The question is which of 14 crystals of space group P6_3/mmc has a maximum zone-centre phonon frequency without LO shift of 358 cm⁻¹, within 30 cm⁻¹. I answer it by calculating the candidates one after another with PET-OMAD-S in UPET. For each candidate, the bulk modulus from earlier calculations is listed below.

| candidate | bulk modulus (GPa) |
|---|---|
| LiNbO2 | 154 |
| KNa2 | 6 |
| VZn3N3 | 120 |
| RuMoN2 | 321 |
| BaLiAs | 36 |
| Nb2SiAs | 149 |
| KO | 34 |
| Ti2Sn | 114 |
| SrAl2Bi2 | 38 |
| Na3As | 23 |
| AlW2N | 248 |
| BaNa2 | 7 |
| GaInO3 | 179 |
| InAgO2 | 120 |

For crystals of space group P6_3/mmc, the maximum zone-centre phonon frequency without LO shift is mostly higher where the bulk modulus is higher, according to earlier results. This guided my choice.

The first calculation, for RuMoN2, gives 585 cm⁻¹.

Since the result is too high, I moved to GaInO3, whose bulk modulus is lower at 179 GPa. The result is 643 cm⁻¹.

Against the rule of thumb, GaInO3 took the result further from the target. The bulk modulus is clearly not the only factor, and the search goes on. Since the result is too high, I moved to SrAl2Bi2, whose bulk modulus is lower at 38 GPa. The result is 369 cm⁻¹.

This crystal is the one that matches the target of 358 cm⁻¹, so the search is complete.